This search looks for the share of As replaced by P that gives AlInAs2 (P-4m2) a lattice parameter a of 4.1163 Å, with a tolerance of 0.0080 Å. All runs use PBE in the unnamed plane-wave code. Runs are available only at 0, 25, 50, 75 and 100 %.

The search starts at 25 %, which gives 4.1614 Å. Too high, but the direction is not yet known, so the next run is at 75 %. It gives 4.0826 Å.

A straight line through the last two runs reaches the target at about 54 %. The nearest available setting, 50 %, gives 4.1205 Å. This is within the tolerance. The search ends after three runs.